Selection of a crystal with a target density of states near the Fermi level from films with (110) faces

Calculations with PBE in CP2K 2026.2 were performed for one candidate at a time, in order to identify among 10 films with (110) faces one whose density of states near the Fermi level is 0.46 states/eV per atom, within 0.04 states/eV per atom. The mean nearest-neighbour distance of each candidate, as known from earlier calculations, is listed in the following table.

```
candidate        crystal structure                     film  mean nearest-neighbour distance (Å)
LiZr4CuPt2(110)                  –   9 Å, Li at the surface                                 2.86
TiAlCo2(110)                     –   8 Å, Ti at the surface                                 2.44
TaNbC2(110)                 P4/mmm                   11.1 Å                                 2.18
ZrHfN2(110)                 P4/mmm                    9.1 Å                                 2.21
ZrN(110)                 rock salt                    6.4 Å                                 2.19
GePb(110)              zinc blende                    6.8 Å                                 2.82
Nb(110)                        bcc                   18.7 Å                                 2.83
Ti2CN(110)                  P4/mmm                    6.4 Å                                 2.09
WGe2(110)                   I4/mmm                    7.0 Å                                 2.60
Li5Cd2(110)                      –  11 Å, Cd at the surface                                 2.91
```

Among films with (110) faces, a larger mean nearest-neighbour distance has been found in earlier results to go mostly with a higher density of states near the Fermi level, and the choice of candidates was guided accordingly.

A value of 1.32 states/eV per atom was obtained for the first candidate, LiZr4CuPt2(110).

This result is too high, so a candidate with a smaller mean nearest-neighbour distance was taken next: ZrN(110), with a mean nearest-neighbour distance of 2.19 Å. It gave 0.47 states/eV per atom.

Since the result corresponds to the target of 0.46 states/eV per atom, this crystal was taken as the one sought.